## Search over pressure for a target Fermi velocity in AlBAsN (Pmm2)

This section determines the pressure that gives AlBAsN (Pmm2) a Fermi velocity of 8.63 ×10⁵ m/s, within 0.01 ×10⁵ m/s, from LDA calculations in CP2K. The available settings are limited to 0, 4, 8 and 12 GPa.

The search begins at 0 GPa, which gives 8.32 ×10⁵ m/s. The result at the extreme setting lies below the target, which leaves settings on a single side. Of these, 4 GPa is the next to run, and it returns 8.50 ×10⁵ m/s. From a straight line through the two most recent runs, the target lies at roughly 6.9 GPa. At 8 GPa, the closest available setting, we find 8.59 ×10⁵ m/s. We extend the step to 12 GPa, since the last change is in the right direction but insufficient. The result is 8.66 ×10⁵ m/s. The search ends without a match. The neighbouring settings 8 GPa and 12 GPa bracket the target of 8.63 ×10⁵ m/s, yet both results lie outside the tolerance. 12 GPa comes closest, at 8.66 ×10⁵ m/s, and a straight line between the two results crosses the target near 10.3 GPa.